### Setting the lattice parameter a of SiO2 (rutile) through the share of O replaced by H

The goal is a lattice parameter a of 4.3503 Å for SiO2 (rutile), within 0.0080 Å. We look for the share of O replaced by H that gives it. The runs use PBEsol in VASP 6.6.1. Nothing between the listed points is computed. The available settings are 0, 6.25, 12.5 and 25 %.

Start with 6.25 %. The value comes out at 4.2189 Å. This falls short. One run cannot show the direction, so we check 25 %. It gives 4.3535 Å. This meets the target 4.3503 Å within the tolerance. No more runs are needed.